### Tuning the band gap of CuScO2 (R-3m) through the biaxial strain in the (11-20) plane

We ask at which biaxial strain in the (11-20) plane the band gap of CuScO2 (R-3m) reaches 2.88 eV within 0.02 eV, and answer this with TASK calculations in GPAW. The calculations start from structures relaxed with HSE06. We compute this quantity only at 0, +1.5, +3 and +4.5 %.

At 0 %, the calculation yields 2.95 eV. Because the first run sits at an extreme setting and its value exceeds the target, every remaining candidate lies on one side. The next run uses +3 % and yields 2.82 eV. A straight line through the last two runs reaches the target at about +1.6 %. The nearest available setting, +1.5 %, gives 2.89 eV. We reach the target at +1.5 %, where the calculation gives 2.89 eV.